### A hunt through crystals of space group Pnnm for a given lattice parameter b

We have 10 crystals of space group Pnnm and want one with a lattice parameter b of 5.8840 Å, give or take 0.0400 Å. Each candidate gets its own LDA calculation in Quantum ESPRESSO 7.5. For each candidate, the table lists the mean atomic mass, which is known beforehand.

```
candidate  mean atomic mass (u)
FeTe2                    103.68
NiAs2                     69.51
WMoN2                     76.95
FeS2                      39.99
CoTe2                    104.71
RuTe2                    118.76
OsP2                      84.06
FeB4                      19.82
RuAs2                     83.64
CoSe2                     72.29
```

Earlier results for crystals of space group Pnnm show that those with a higher mean atomic mass mostly have a larger lattice parameter b as well. This trend guides the choice of candidates.

For FeB4, the first candidate, the calculation returns 5.2271 Å. Since the value lies below the target, we choose NiAs2 for its higher mean atomic mass, 69.51 u. Its result is 5.7160 Å. A straight line through the last two results puts the target at a mean atomic mass of about 86.58 u. Of the remaining candidates, OsP2 comes nearest with 84.06 u, and it gives 5.8619 Å. This crystal fits the target, and the search finishes after three runs.